This section describes a search for the thickness of a film with (110) faces that brings the ionisation energy of NaCl (rock salt) to 6.405 eV, within a tolerance of 0.010 eV. All runs used revPBE in GPAW. We did not relax the structures again. They had already been relaxed with PBEsol. The setting can take only the values 4, 7.9, 11.9 and 15.8 Å, and no other values were available for the calculations.

Starting at 11.9 Å, we obtain 6.173 eV. This falls short of the target. A second run, at 7.9 Å, is needed to see which way the value moves, and it gives 6.217 eV. The value approached the target without reaching it, so the next run is further along, at 4 Å. This yields 6.411 eV. This meets the target of 6.405 eV: the run at 4 Å gives 6.411 eV. The search needed three runs.